# Exercise: screening crystals that contain beryllium for a target elastic constant C33

Exercise: search 12 crystals that contain beryllium for an elastic constant C33 of 240.7 GPa. The tolerance is 8.0 GPa. We calculate one candidate at a time with PBEsol in VASP. Earlier calculations give the formation energy of each candidate. The table below lists these values.

```
candidate   structure  formation energy (eV/atom)
Ta2Be          I4/mcm                      -0.148
MgBeO2           P3m1                      -2.588
BeCd2Se3        I-4m2                      -0.572
MgZnBeTe3        P3m1                      -0.466
Be4CdTe5        I-4m2                      -0.319
BeHgS2         P6_3mc                      -0.488
BeSe         wurtzite                      -0.796
BeAg2SnSe4      I-42m                      -0.307
K2Be2BiAs       P-6m2                      -0.166
BeTe         wurtzite                      -0.343
LiBeSb         P4/nmm                      -0.219
ZrBeSi       P6_3/mmc                      -0.802
```

We can use a trend found in earlier results for crystals that contain beryllium. In these crystals, the elastic constant C33 is mostly lower where the formation energy is higher. That guides our choice.

1. The search begins with BeTe, which gives 138.5 GPa.
2. The result falls short of the target. The next candidate should have a lower formation energy. We take ZrBeSi, whose formation energy is -0.802 eV/atom, and obtain 237.0 GPa.

The result agrees with the target 240.7 GPa within the tolerance. The search ends with this crystal after two runs.